For Sr2ZrTiO6 (P4/mmm), the pressure giving a maximum zone-centre phonon frequency without LO shift of 883.36 cm⁻¹ (within 5.00 cm⁻¹) is determined by a series of PBE runs in VASP. No settings other than 0, 5, 10 and 15 GPa were considered in the runs.

The search is started at 0 GPa, which gives 786.37 cm⁻¹. A value that is too low was obtained in the first run, which used the extreme setting. Only one side is therefore left, and 10 GPa is run next, giving 855.11 cm⁻¹. A straight line through the last two runs reaches the target at about 14.1 GPa. The nearest available setting, 15 GPa, gives 885.52 cm⁻¹. This result lies within the tolerance, so no further runs are made.

The table below gives every run in the order performed.

```
pressure (GPa),"max. phonon at Γ, no LO shift (cm⁻¹)"
0,786.37
10,855.11
15,885.52
```